Tuning of the elastic constant C11 of TiH2 (I4/mmm) by pressure

At which pressure does the elastic constant C11 of TiH2 (I4/mmm) come to 296.7 GPa, within 4.0 GPa? This is answered by PBEsol calculations carried out in VASP. Runs are restricted to 0, 3, 6, 9 and 12 GPa, and no other settings can be used.

The calculation at 0 GPa yields 235.7 GPa. A result below the target was obtained at the very first setting, which lay at one end of the range. Only one direction was therefore left open, and 6 GPa was run next, giving 276.8 GPa. A linear estimate from the last two runs puts the target near 8.9 GPa. At 9 GPa, the closest setting available, 297.2 GPa is obtained. The target of 296.7 GPa is thus met within the tolerance, and the search is concluded after three runs.